For ZnSn7O8 (Pmm2), the biaxial strain in the (001) plane is varied until the minimum direct gap equals 1.515 eV within 0.004 eV. All runs use r2SCAN in GPAW. Relaxation of the structures was done earlier, with r2SCAN+D3(BJ), a different method. No settings other than -1.5, -1, -0.5 and 0 % are available for runs.

The search begins at −1.5 %, which gives 1.495 eV. An extreme setting was used first and produced a result below the target. Only one side of the range is left to search. −0.5 % gave 1.543 eV. A straight line through the two latest results meets the target at about −1.08 %. The setting −1 % is taken as nearest and gives 1.515 eV. This is close enough to the target. The search was completed in three runs.

The runs are collected in the following table, in the order in which they were carried out.

\begin{tabular}{lr}
\hline
strain (\%) & minimum direct gap (eV) \\
\hline
-1.5 & 1.495 \\
-0.5 & 1.543 \\
-1 & 1.515 \\
\hline
\end{tabular}